Finding a crystal with a given shear modulus among crystals that contain niobium

Here is our question. Which of 14 crystals that contain niobium has a shear modulus of 95.94 GPa, within 5.00 GPa? We calculate the shear modulus for one candidate at a time, using PET-MAD-S 1.6 in UPET.

We already know the mean nearest-neighbour distance for every candidate from earlier calculations. Here they are.

| candidate | structure | mean nearest-neighbour distance (Å) |
|---|---|---|
| ZrHfNbN3 | P3m1 | 2.238 |
| TaNbB2 | P4/mmm | 2.308 |
| Hf2Nb2CN3 | R-3m | 2.231 |
| NbGe2 | P6_222 | 2.669 |
| TaNbP2 | Pc | 2.534 |
| TaNb3Sb2As2 | Cm | 2.661 |
| NbPtRh2 | P4/mmm | 2.744 |
| Ta3NbC4 | Cmmm | 2.224 |
| Ta3NbC2 | C2/m | 2.192 |
| Nb3V2CN4 | Amm2 | 2.161 |
| TaNb3As2P2 | Pmm2 | 2.566 |
| NbRu2 | I4/mmm | 2.656 |
| TaNbSbAs | Cm | 2.659 |
| Ta2Nb3N5 | Amm2 | 2.218 |

Earlier results for crystals that contain niobium show a trend. Those with a larger mean nearest-neighbour distance mostly have a lower shear modulus. We use this to guide our choice. Our first choice is ZrHfNbN3. For it we obtain 114.90 GPa. The result is above what we want. We turn to TaNbP2, which has a larger mean nearest-neighbour distance of 2.534 Å. Its calculation gives 99.36 GPa. This crystal is the one we wanted. The search ends after two runs.